# Which strain along [0001] under uniaxial stress sets the band gap of Cd8Te5S3 (P3m1) to a given value

Target: band gap of Cd8Te5S3 (P3m1) equal to 0.32 eV within 0.01 eV, varying strain along [0001] under uniaxial stress. Method SCAN, code GPAW. Before these calculations, all crystal structures were relaxed with PBEsol. There are no runs outside -1, 0, +1 and +2 %, so intermediate settings cannot be checked.

I began at 0 % and got 0.37 eV. Above the target, and one run cannot tell which way to move. At -1 %: 0.41 eV. Fitting a line through the last two results puts the target near +1.3 %. I ran the nearest setting, +1 %: 0.32 eV. That is close enough to 0.32 eV to be within the tolerance, so no further runs are needed.